## Which share of Sn replaced by Zr brings the volume per atom of GeSn3O8 (P2/m) to a set value?

The task is to find the share of Sn replaced by Zr at which GeSn3O8 (P2/m) has a volume per atom of 11.917 Å³, within 0.020 Å³. Calculations with PBEsol in VASP provide the answer. You can run the calculation only at 0, 33.3, 66.7 and 100 %.

Run one uses 66.7 % and returns 11.830 Å³. This lies too low. To learn which way the value moves, a second run at 0 % follows, giving 11.500 Å³. That step made things worse, so you turn back and try 100 %, which yields 11.931 Å³. This lies within the tolerance, so the search stops. Between the runs, the value would hit exactly 11.917 Å³ near 95.4 %.

Here are all the runs so far, listed in the order in which they were done.

```json
[
  {"share replaced (%)": 66.7, "volume per atom (Å³)": 11.830},
  {"share replaced (%)": 0, "volume per atom (Å³)": 11.500},
  {"share replaced (%)": 100, "volume per atom (Å³)": 11.931}
]
```